We want to know at what shear strain between [010] and [001] the mean nearest-neighbour distance of Ta5MoC6 (C2/m) comes to 2.1909 Å, give or take 0.0010 Å. To find out, we run SevenNet-0 in SevenNet 0.13.0. The settings we are able to run are 0, +1.8, +3.6 and +5.4 %, and no others.

We start at +1.8 % and get 2.2078 Å.

The value is above the target, but from a single run we cannot tell the direction. A second run at +5.4 % gives 2.1916 Å. This value is close enough to the target, and we stop after two runs.